Out of 10 crystals that contain tin, one with an elastic constant C44 of 19.44 GPa is sought, within 3.00 GPa. Each candidate is calculated in turn with SevenNet-l3i5 in SevenNet.

The mean nearest-neighbour distance of each candidate is known from earlier calculations:

```
candidate,structure,mean nearest-neighbour distance (Å)
SnPb3Te3S,P4/mmm,3.106
Ba2TiSnO6,Fm-3m,2.195
FeRu2Sn,Heusler,2.676
Zn3Sn2PbP6,P-4m2,2.451
CaZrAu2Sn2,R3m,2.824
SiGe4Sn5,R3m,2.624
ZrGe2SnO6,P4/mmm,2.199
Ba2RuSnO6,Fm-3m,2.223
Ag3Sn,Fm-3m,2.946
Ba2ScSnO6,Fm-3m,2.269
```

Previous results for crystals that contain tin suggest a link: a larger mean nearest-neighbour distance mostly comes with a lower elastic constant C44. The choice of candidates follows this.

First comes Ba2RuSnO6, with an elastic constant C44 of 69.83 GPa. The value lies above the target, so the next candidate needs a larger mean nearest-neighbour distance. CaZrAu2Sn2, with 2.824 Å, gives 19.58 GPa. CaZrAu2Sn2 meets the target with 19.58 GPa, after two runs.